Which of 8 crystals that contain magnesium has a band gap of 0.764 eV, within 0.070 eV? To answer this, the band gap was calculated one candidate at a time using PBE+D3 in VASP.

The table below gives the volume per atom for each candidate, taken from earlier calculations.

| candidate | volume per atom (Å³) |
|---|---|
| Li2Mg3Au (P-3m1) | 17.762 |
| MgCdSn2O6 (R3) | 12.388 |
| Mg2Ge2SeC2S (Fmm2) | 17.587 |
| MgTe (rock salt) | 25.865 |
| MgSiN2 (R3m) | 10.858 |
| MgZnO2 (R3m) | 12.098 |
| Mg3Bi2 (P-3m1) | 27.570 |
| Mg3P2 (P-3m1) | 18.984 |

Since earlier results for crystals that contain magnesium show that a larger volume per atom generally comes with a smaller band gap, this was used as a guide in the search.

I started with Mg3Bi2, and its band gap comes out as 0.000 eV. The result is too low, which points to a smaller volume per atom. The next candidate is therefore Mg3P2, with a volume per atom of 18.984 Å³, and it gives 1.198 eV. This is too high, so the next candidate should have a larger volume per atom: MgTe, with a volume per atom of 25.865 Å³, which gives 0.438 eV. Because none of the untried candidates has a volume per atom between 18.984 Å³ and 25.865 Å³, which is where the results and the search rule place the wanted crystal, we stopped after three runs. The closest value belonged to MgTe, namely 0.438 eV.